## The lattice parameter b of Al8TeSe3O8 (C2/m) as a function of pressure

Calculations with PET-OMAD-S, done in UPET, are used to find the pressure at which the lattice parameter b of Al8TeSe3O8 (C2/m) comes to 10.0533 Å, within a tolerance of 0.0100 Å. For reference, the available settings are 0, 2.5, 5 and 7.5 GPa, and no others.

At 0 GPa, the first calculation yields 10.1259 Å.

The value so far is too high. Since pressure usually shortens the lattice parameters, the next run moves to 2.5 GPa, which gives 10.0569 Å.

With this, the target of 10.0533 Å is reached within the tolerance, and no further runs are needed.